Picking a crystal from crystals of three elements by its maximum zone-centre phonon frequency without LO shift

This search aims to find which of 11 crystals of three elements reaches a maximum zone-centre phonon frequency without LO shift of 1001 cm⁻¹, to within 10 cm⁻¹. The calculations use PET-OMat-S in UPET, one crystal after another. Previous calculations supply the starting point here, namely the mean nearest-neighbour distance of each candidate:

| candidate | structure | mean nearest-neighbour distance (Å) |
|---|---|---|
| Cu4AuPd3 | Pmm2 | 2.6223 |
| AgPd2Sn | P-6m2 | 2.7195 |
| AlInS3 | R3c | 2.4470 |
| Mn2Ni9Pt | P4/mmm | 2.5175 |
| Al4GaSb5 | Cm | 2.6950 |
| CoReP | Pnma | 2.2248 |
| Al6Sb5P | Pmm2 | 2.5924 |
| CrMoSe6 | Fm-3m | 2.4093 |
| Ti2NiSi | I-4m2 | 2.5640 |
| Mg3H3N | Pm-3m | 2.1101 |
| Ba2SnO4 | I4/mmm | 2.2624 |

For crystals of three elements, previous calculations show that those with a larger mean nearest-neighbour distance usually have a lower maximum zone-centre phonon frequency without LO shift, and the search makes use of this trend.

The first candidate is Cu4AuPd3, and its maximum zone-centre phonon frequency without LO shift comes out at 226 cm⁻¹.

That is too low, so the next candidate should have a smaller mean nearest-neighbour distance: Mg3H3N, with 2.1101 Å. It gives 1002 cm⁻¹.

At 1002 cm⁻¹, Mg3H3N hits the target, and it took two runs to find it.